Which biaxial strain in the (001) plane brings the mean nearest-neighbour distance of Ca2ZnN2 (I4/mmm) to 2.0630 Å? We accept results within 0.0008 Å. Each run is done with CP2K at the PBE level. Runs are only possible at -0.8, 0, +0.8 and +1.6 %.

The first run, at 0 %, gives 2.0740 Å.

This is too high. One run does not show which way to go, so we try +1.6 % next. It gives 2.0629 Å. This matches 2.0630 Å within the tolerance. No further runs are needed.